**The maximum zone-centre phonon frequency without LO shift of crystals of space group P-3m1: a screening**

This search goes through 11 crystals of space group P-3m1 to find a maximum zone-centre phonon frequency without LO shift of 749.24 cm⁻¹, within 20.00 cm⁻¹. We calculate the maximum zone-centre phonon frequency without LO shift with PET-OMAD-S+D3(BJ) in UPET for one crystal at a time. We know the volume per atom of each candidate from earlier calculations, and the table shows these values.

```
candidate   volume per atom (Å³)
NiO2                        9.75
Sc2Al3InN6                  9.72
Sc2Ga3InN6                 10.28
AlInCu2O4                  11.50
K2BaS2                     30.19
Hf2SN2                     13.60
BaNa2S2                    25.27
YSc2N3                     11.87
Y3Sc2InN6                  12.61
MoTeSe                     20.74
Al2SeS                     21.87
```

To choose among the candidates, the search uses what earlier results show for crystals of space group P-3m1, namely that a larger volume per atom mostly comes with a lower maximum zone-centre phonon frequency without LO shift.

We begin with YSc2N3 and obtain 650.45 cm⁻¹. This is too low, so the next candidate has a smaller volume per atom: NiO2, with 9.75 Å³. It gives 642.38 cm⁻¹. The value for NiO2 moves the wrong way. Clearly the volume per atom is not all that counts. A smaller volume per atom should raise the value, so we try Sc2Al3InN6 (9.72 Å³) and find 744.48 cm⁻¹. The crystal thus fulfils the condition, and the search ends after three runs.